Target: minimum direct gap of 1.192 eV, tolerance 0.100 eV. Candidates: 12 crystals of three elements. Method: revPBE. Program: the unnamed code. Calculations are made one candidate at a time.

Earlier calculations give the following values of formation energy for the candidates.

| candidate | structure | formation energy (eV/atom) |
|---|---|---|
| Zr3HfO8 | P-4m2 | -3.2101 |
| ZnGeN2 | Pna2_1 | -0.0395 |
| SrBe3O4 | P-62c | -2.6087 |
| AlBiO3 | cubic perovskite | -1.8015 |
| AlSbO3 | cubic perovskite | -1.6396 |
| Ge5SnN8 | Pm | 0.2271 |
| CaBe3O4 | P-62c | -2.5877 |
| Zr3HfS8 | P-4m2 | -1.2487 |
| ScAlO3 | cubic perovskite | -2.6465 |
| BaBe3O4 | P-62c | -2.5685 |
| SiGe5N8 | Pm | -0.0296 |
| HfGe5N8 | Pm | -0.0630 |

In earlier results for crystals of three elements, crystals with a higher formation energy mostly had a smaller minimum direct gap, and this is used to direct the search.

Starting with SiGe5N8, the calculation yields a minimum direct gap of 2.114 eV. Above target. Selecting a higher formation energy: Ge5SnN8, formation energy 0.2271 eV/atom, result 1.189 eV. The search is complete: the crystal sought has been identified after two runs.